Which of 11 crystals of space group R-3m has a longitudinal speed of sound of 11.60 km/s, to within 0.20 km/s? To answer this, the longitudinal speed of sound is calculated for one candidate at a time, with PBE in GPAW 26.7.0.

The mean atomic mass is already known for every candidate and is listed in the table below.

\begin{tabular}{lr}
\hline
candidate & mean atomic mass (u) \\
\hline
AuPt & 196.0 \\
TaNbAl2Fe4 & 68.9 \\
Y2MgB6 & 29.7 \\
Ge2TeSe & 88.0 \\
Ta2NbB6 & 57.7 \\
NaYF4 & 31.3 \\
LiYS2 & 40.0 \\
Cs2HF & 71.5 \\
SiC & 20.0 \\
RbKSn2O3 & 58.6 \\
BaPbF4 & 70.1 \\
\hline
\end{tabular}

Earlier results for crystals of space group R-3m show that those with a higher mean atomic mass mostly have a lower longitudinal speed of sound. This guides the choice of the next candidate. First, Ta2NbB6 is calculated, giving 7.44 km/s. As the result lies below the target, the next choice is SiC, with a lower mean atomic mass of 20.0 u. It gives 11.64 km/s. This crystal is therefore the one we were looking for, and no further candidates need checking.